We have 12 films with (001) faces. We want one whose electron affinity is 3.079 eV, give or take 0.100 eV. Candidates are calculated one by one with PBEsol in VASP 6.6.1.

Below is the band gap for each candidate. These values come from earlier calculations.

<table>
<tr><th>candidate</th><th>crystal structure</th><th>film</th><th>band gap (eV)</th></tr>
<tr><td>Si(001)</td><td>C2/m</td><td>7.9 Å, H-capped</td><td>0.956</td></tr>
<tr><td>KSbS2(001)</td><td>C2/c</td><td>8.8 Å</td><td>1.189</td></tr>
<tr><td>NaClO3(001)</td><td>P2_1/m</td><td>6.2 Å</td><td>5.386</td></tr>
<tr><td>CsTlCl2(001)</td><td>–</td><td>14 Å, Tl at the surface</td><td>3.423</td></tr>
<tr><td>AgCl(001)</td><td>rock salt</td><td>5.4 Å</td><td>1.266</td></tr>
<tr><td>Mg2Cd3O5(001)</td><td>–</td><td>12 Å, Mg at the surface</td><td>0.553</td></tr>
<tr><td>ZnO(001)</td><td>rock salt</td><td>6.4 Å</td><td>0.720</td></tr>
<tr><td>NaClO4(001)</td><td>Cmcm</td><td>10.7 Å</td><td>5.523</td></tr>
<tr><td>CsBSe3(001)</td><td>P2_1/c</td><td>11.8 Å</td><td>1.540</td></tr>
<tr><td>PbI2(001)</td><td>rutile</td><td>4.7 Å</td><td>2.534</td></tr>
<tr><td>Ba2CuP2O8(001)</td><td>–</td><td>13 Å, O at the surface</td><td>0.453</td></tr>
<tr><td>Y2HfO5(001)</td><td>Cmcm</td><td>5.4 Å</td><td>2.566</td></tr>
</table>

Earlier results for films with (001) faces show a pattern. Those with a larger band gap mostly have a smaller electron affinity. This guides our choice. Start with NaClO3(001). The calculated electron affinity is 1.379 eV. The result is below the target. We move to Y2HfO5(001), with a smaller band gap of 2.566 eV. Its result is 1.460 eV. This is below the target. Next comes Mg2Cd3O5(001), whose band gap is smaller: 0.553 eV. It gives 4.438 eV. A straight line through the last two results puts the target at a band gap of about 1.472 eV. Of the candidates left, CsBSe3(001) comes nearest, at 1.540 eV, and it gave 3.090 eV. This is the crystal we were looking for.